The task: find the share of Sc replaced by Al that gives Y2Sc3InN6 (C2/m) a mean nearest-neighbour distance of 2.210 Å, within 0.007 Å. We use PBEsol in VASP. Only the settings 0, 33.3, 66.7 and 100 % are available for a run, and the search stays within them.

Starting at 66.7 %, we find 2.196 Å. Too low, and with only one run we cannot yet choose a direction. At 33.3 %, the second run yields 2.231 Å. Between 33.3 % and 66.7 %, which sit next to each other among the settings, the result crosses 2.210 Å. Neither value lies within the tolerance, so the search ends without a match. 66.7 % gives the nearest result, 2.196 Å. Interpolating linearly, the target falls at about 53 %.